The exercise asked which of 8 crystals of space group P6_3/mcm that contain oxygen had a mean nearest-neighbour distance of 2.16 Å, within 0.01 Å. The mean nearest-neighbour distance was calculated with MACE-MPA-0 in MACE, one candidate at a time.

The table below listed the candidates with their mean atomic mass, which was known before the search began.

```
candidate  mean atomic mass (u)
Cs2CO3                       54
In2Si3O9                     33
Y2Si3O9                      29
Rb2CO3                       38
Li2CO3                       12
Ta3SnO6                      76
In2CO3                       48
Lu2Si3O9                     41
```

Earlier data on crystals of space group P6_3/mcm that contain oxygen showed a higher mean atomic mass mostly paired with a larger mean nearest-neighbour distance. The next candidate was chosen with this in mind.

1. The first candidate was Y2Si3O9, whose mean nearest-neighbour distance came out as 1.73 Å.
2. Since the value was below the target, the search moved to a higher mean atomic mass with Cs2CO3, at 54 u, which gave 1.94 Å.
3. The value lay below the target, so the search moved to a higher mean atomic mass. For Ta3SnO6, with 76 u, the calculation gave 2.16 Å.

With the value inside the tolerance around the target of 2.16 Å, this crystal was the answer, found after three runs.